**Determination of the pressure that gives Ag (bcc) a prescribed density**

For Ag (bcc), the pressure is sought at which the density equals 10.719 g/cm³, within 0.040 g/cm³. Calculations with r2SCAN, carried out in VASP 6.6.1, provide the answer. Only the settings 0, 2.5, 5, 7.5 and 10 GPa are accessible to calculation.

Starting at 0 GPa, one obtains 10.269 g/cm³. At this stage the result is too low. It is known that pressure raises the density, and the search therefore moves to 5 GPa, where the value is 10.729 g/cm³. It agrees with the target of 10.719 g/cm³ within the tolerance, which concludes the search. An interpolation between the runs places the exact value of 10.719 g/cm³ at approximately 4.89 GPa.